To find out which thickness of a film with (110) faces gives TiN (rock salt) a surface energy of 2.583 J/m², within 0.005 J/m², we carry out a series of MACE-MPA-0 calculations in MACE 0.3.16. Calculations are available only at the following settings: 4.5, 6, 7.5 and 9 Å.

The first run, at 4.5 Å, gives 2.838 J/m². Starting at the limit of the range, the first run gave too high a value. The remaining settings all lie on one side of it. Of these, 6 Å comes next. Its run gives 2.617 J/m². The last step went the right way but not far enough, so we go on to 7.5 Å, which gives 2.581 J/m². This is within the tolerance, so the search ends here after three runs.

For reference, all of the runs discussed so far are collected in the following table in the order in which they were made.

\begin{tabular}{lr}
\hline
thickness (Å) & surface energy (J/m²) \\
\hline
4.5 & 2.838 \\
6 & 2.617 \\
7.5 & 2.581 \\
\hline
\end{tabular}